A prescribed mean nearest-neighbour distance for BaAg2GeS4 (I-42m) and the share of S replaced by Se required to reach it

For BaAg2GeS4 (I-42m), the share of S replaced by Se is sought at which the mean nearest-neighbour distance amounts to 2.437 Å, with a tolerance of 0.004 Å. Calculations with PBEsol in VASP serve to find it. The settings open to calculation are restricted to 0, 25, 50, 75 and 100 %.

The starting point is 100 %, for which 2.562 Å is found. A value that is too high was obtained in the first run, which used the end point of the range of settings. The remaining settings all lie on one side of it, and 75 % is taken next. It gives 2.489 Å. A straight line through the last two runs reaches the target at about 57 %. The nearest available setting is 50 %, which gives 2.481 Å. The target has been approached but not reached, and the next run is accordingly made further on, at 0 %. The result is 2.426 Å. Since the target falls between the values obtained at 0 % and 50 %, a run at 25 %, which lies between these settings, follows. The result is 2.437 Å. The deviation from the target of 2.437 Å is within the tolerance, so the search stops here, after five runs in all.

All runs described in the preceding paragraphs are collected in the following table, in the order in which they were performed.

| share replaced (%) | mean nearest-neighbour distance (Å) |
|---|---|
| 100 | 2.562 |
| 75 | 2.489 |
| 50 | 2.481 |
| 0 | 2.426 |
| 25 | 2.437 |